The search covers 12 sheets that contain aluminium and looks for an ionisation energy of 7.86 eV ± 0.10 eV. Each candidate gets its own LDA calculation in CP2K.

Earlier calculations supply the band gaps listed here for all candidates.

```
candidate,form,band gap (eV)
AlBN2,single layer,4.1
AlTe,single layer,1.5
Al2GaSe2S,single layer,2.1
AlS,single layer,1.7
AlGa2Se2S,single layer,2.2
Al3BN4,single layer,3.4
ScAlCl6,single layer,3.8
AlClO,2 layers,5.9
AlSe,3 layers,1.3
Al2TeSe,2 layers,1.4
AlB3N4,single layer,4.5
Al3Se2S,single layer,2.0
```

The choice follows a trend seen in earlier results for sheets that contain aluminium. Those with a larger band gap mostly have a higher ionisation energy.

1. For Al2GaSe2S, the first candidate, the calculation gives 6.00 eV.
2. Since the value is too low, we choose AlB3N4, whose band gap is larger at 4.5 eV. Its result is 5.89 eV.
3. For AlB3N4, the value moves the wrong way. The band gap alone does not settle the outcome. Since the value is too low, we choose AlClO, whose band gap is larger at 5.9 eV. Its result is 7.89 eV.

This crystal meets the target of 7.86 eV. The search ends after three runs.